## Search over biaxial strain in the (0001) plane for a target band gap in Sc2AlInO6 (R3)

We want to know the biaxial strain in the (0001) plane at which Sc2AlInO6 (R3) has a band gap of 4.209 eV, to within 0.030 eV. The runs below were done with r2SCAN in VASP. Results can be looked up for the settings -2, -1, 0, +1 and +2 %, but not for any intermediate setting.

A first calculation at −2 % yields 4.848 eV. The first run was made at an extreme setting, and the result was above the target. Only one side of the range is left to try. With −1 % the value is 4.731 eV. The last step went the right way but not far enough, so the next run is at +1 %, further on. It gives 4.407 eV. A linear estimate from the last two runs puts the target near +2.2 %. We use the closest available setting, +2 %, and get 4.211 eV. This is within the tolerance, so the search stops here.